The question here is which of 11 crystals of four elements has a minimum direct gap of 4.082 eV, within 0.200 eV. We calculate the minimum direct gap one candidate at a time, with HSE06 in VASP. Before these calculations, the crystal structures had been relaxed with LDA. Each candidate's mean atomic mass is available from the outset and is listed below.

```
candidate           mean atomic mass (u)
KLaTi2O6 (P4/mmm)                   37.0
TiPbBi2O6 (R3)                      76.9
HfTiPb2O6 (P4mm)                    73.7
La2YAlO6 (R-3)                      49.0
Sc2AlInO6 (R3)                      32.8
NaLaTi2O6 (P4/mmm)                  35.4
GaInSbAs (R3m)                      95.3
Sc2TiZnO6 (R3)                      29.9
Sc2GeTe2Se2 (Imm2)                  82.2
MgCdSeS (R3m)                       61.9
Al6Sb2As3P (Pmm2)                   55.1
```

The search draws on a trend seen in earlier results for crystals of four elements: a higher mean atomic mass mostly comes with a smaller minimum direct gap.

For La2YAlO6, the first candidate, we get 6.326 eV. Above target. Going to a higher mean atomic mass, we calculate TiPbBi2O6 (76.9 u) and get 3.325 eV. From the last two results, a linear estimate gives a mean atomic mass of about 69.9 u. HfTiPb2O6, at 73.7 u, is the closest remaining candidate, and the calculation gives 4.042 eV. That matches 4.082 eV within the tolerance, so this crystal is the one, found after three runs.